Which of 12 crystals of space group C2 that contain oxygen has a bulk modulus of 85 GPa, to within 6 GPa, is determined by calculating one candidate after another with PBE in the unnamed plane-wave code. Earlier calculations provide the volume per atom of every candidate, as summarised in the table below.

```
candidate      volume per atom (Å³)
ScInSi2O7                     12.11
Si2GeSnO8                     16.26
ScInGe2O7                     13.15
ScAlSi2O7                     10.73
Ti2GeO6                       18.25
Ge2SnO6                       15.67
Hf2GeO6                       21.24
YScSi2O7                      12.45
HfSi4Ge2SnO16                 16.95
Nb2ZnCdO7                     14.93
Zr2HfTiSi4O16                  9.81
ScGaSi2O7                     11.18
```

For crystals of space group C2 that contain oxygen, a larger volume per atom has been found in earlier results to go mostly with a lower bulk modulus, and the selection was guided accordingly. The first candidate is Zr2HfTiSi4O16, for which a bulk modulus of 216 GPa is obtained. As the value exceeds the target, a candidate with a larger volume per atom is chosen, namely Ge2SnO6 (15.67 Å³), which yields 29 GPa. Based on a straight line through the last two values, the target lies at a volume per atom of approximately 13.92 Å³. The closest candidate not yet calculated is ScInGe2O7, at 13.15 Å³, and its result is 134 GPa. The straight line through the latest two results reaches the target near a volume per atom of 14.33 Å³. Nb2ZnCdO7, whose volume per atom of 14.93 Å³ is the closest of the remaining candidates, is calculated next and gives 77 GPa. The search was concluded without a match. The volume per atom required to reach 85 GPa was estimated from the preceding results and the guiding rule to lie between 13.15 Å³ and 14.93 Å³, but none of the untried candidates has a value in that range. The nearest value, 77 GPa, was found for Nb2ZnCdO7.